# Looking through films with (001) faces for a crystal of the right electron affinity

Among 12 films with (001) faces, the goal is an electron affinity of 5.095 eV, within 0.100 eV. Candidates are calculated individually with PBE using GPAW 26.7.0.

Here is the band gap for each candidate, taken from earlier calculations:

| candidate | crystal structure | film | band gap (eV) |
|---|---|---|---|
| RbBH4(001) | – | 10 Å, H at the surface | 5.6 |
| Mg2ZnO3(001) | Immm | 13.6 Å | 1.4 |
| CsGaS2(001) | C2/c | 16.6 Å | 2.7 |
| SiGe4(001) | C2/m | 16.5 Å, H-capped | 0.8 |
| SnS2(001) | Fd-3m | 10.5 Å | 0.9 |
| AlBiO3(001) | C2/m | 13.5 Å | 1.6 |
| CaBr2(001) | – | 11 Å, Ca at the surface | 4.2 |
| SrTe(001) | – | 13 Å, Sr at the surface | 1.9 |
| CsI(001) | – | 8 Å, Cs at the surface | 4.0 |
| SnO2(001) | Pbcn | 7.9 Å | 0.6 |
| TlBr(001) | rock salt | 13.5 Å | 2.7 |
| ZnAs(001) | Pbca | 3.8 Å | 1.0 |

Earlier results for films with (001) faces suggest that a larger band gap usually goes with a smaller electron affinity, and we use that to guide the choice. The first candidate is RbBH4(001), with an electron affinity of 0.950 eV. That falls short, so the next candidate is Mg2ZnO3(001), with a smaller band gap of 1.4 eV. Its result is 2.953 eV. Too low, so the next choice is SnO2(001), whose band gap is smaller at 0.6 eV. The result is 6.663 eV. Drawing a straight line through the last two points, the target corresponds to a band gap near 0.9 eV. The nearest remaining crystal is SnS2(001) (0.9 eV), which gives 5.108 eV. So SnS2(001) is the answer, with 5.108 eV. In total this needed four runs.